Candidates from crystals that contain nitrogen with a prescribed Young's modulus

This section describes a search among 12 crystals that contain nitrogen for a Young's modulus of 292.03 GPa (tolerance 10.00 GPa). Candidates were calculated sequentially with PET-MAD-S 1.6 in UPET 0.3.1. The following table lists, for each candidate, the volume per atom established in earlier calculations.

<table>
<tr><th>candidate</th><th>structure</th><th>volume per atom (Å³)</th></tr>
<tr><td>GaInSbN</td><td>R3m</td><td>21.681</td></tr>
<tr><td>Ta2Nb2PN3</td><td>C2</td><td>12.152</td></tr>
<tr><td>KWN2F</td><td>P4/mmm</td><td>13.175</td></tr>
<tr><td>ZrInN2</td><td>P4/mmm</td><td>12.453</td></tr>
<tr><td>CsYCdN2</td><td>P-4m2</td><td>24.939</td></tr>
<tr><td>Mg4HfN4</td><td>P-43m</td><td>12.947</td></tr>
<tr><td>HfTiNb2N4</td><td>Pmm2</td><td>10.740</td></tr>
<tr><td>ZrHf2Nb2N5</td><td>I4mm</td><td>11.427</td></tr>
<tr><td>ScAlGaN3</td><td>P3m1</td><td>9.626</td></tr>
<tr><td>Ti3CN2</td><td>P-3m1</td><td>9.788</td></tr>
<tr><td>GaAlN2</td><td>Pmn2_1</td><td>10.895</td></tr>
<tr><td>Ta6CN5</td><td>P2/m</td><td>10.815</td></tr>
</table>

Among crystals that contain nitrogen, a larger volume per atom has in earlier results mostly gone with a lower Young's modulus. The selection of candidates was guided accordingly.

The calculation for Mg4HfN4, the first candidate, gives 206.61 GPa.

This is too low, so a crystal with a smaller volume per atom was chosen next: ScAlGaN3, with a volume per atom of 9.626 Å³. It gives 368.20 GPa.

Joining the last two points by a straight line suggests a volume per atom of roughly 11.191 Å³. We therefore calculated ZrHf2Nb2N5 (11.427 Å³), the closest of those left, obtaining 276.60 GPa.

A straight line through the last two results puts the target at a volume per atom of about 11.124 Å³. Of the remaining candidates, GaAlN2 comes closest (10.895 Å³), and it gives 295.77 GPa.

This crystal meets the requirement, and no further candidates were examined.